I looked for the share of S replaced by Se that brings the band gap of SiS2 (I-42d) to 2.509 eV, within 0.050 eV, using PBEsol in GPAW. The calculations can only be done at 0, 25, 50, 75 and 100 %. Any answer has to come from that set.

Starting at 0 %, the result is 2.862 eV. That first value was too high, and because it came from the setting at the edge of the range, there's just one direction left to try. 25 % came next and gave 2.602 eV. Right direction, not enough distance. Going further to 50 % gives 2.348 eV. No setting hits the target here. 25 % and 50 % are neighbours, and 2.509 eV lies between their results, but neither lands within the tolerance. The closest is 25 %, with 2.602 eV. A straight line between the two results reaches 2.509 eV at about 34 %.